We look for the biaxial strain in the (0001) plane at which SiGe (P-6m2) has a minimum direct gap of 1.68 eV. A result within 0.03 eV of this counts as a match. All runs use PBE0 in VASP. These calculations did not relax the structures themselves. The structures had already been relaxed with r2SCAN. The settings available to us are limited to -1.6, -0.8, 0, +0.8 and +1.6 %, so the search has to stay within these values.

The search starts at −1.6 %, where the result is 2.14 eV. A value that is too high at an extreme setting narrows the search a good deal: only the settings on one side are left. Following this, we move on to 0 %. The calculation gives 1.83 eV.

If we draw a straight line through the last two results, it meets the target at roughly +0.77 %. We take the closest available setting, +0.8 %, and get 1.68 eV. This is within the tolerance, so we stop. In total the search needed three runs.